This search finds the biaxial strain in the (0001) plane that brings the strain normal to the plane of Al4CoNi2Ru (R-3m) to 0.43 %, with a tolerance of 0.09 %. All runs were done with PBE in VASP 6.6.1. Only the settings -1.6, -0.8, +0.8 and +1.6 % can be used here, so any value in between has to be judged from these runs.

Starting at -1.6 %, we obtain 0.96 %. The current value is too high, and a crystal that is stretched in a plane usually gets thinner across it. This points to +0.8 % as the next setting. The run gives -0.42 %. A straight line through the last two runs reaches the target at about -0.68 %. The nearest available setting is -0.8 %, which gives 0.46 %. That result is close enough to the target, and the search ends.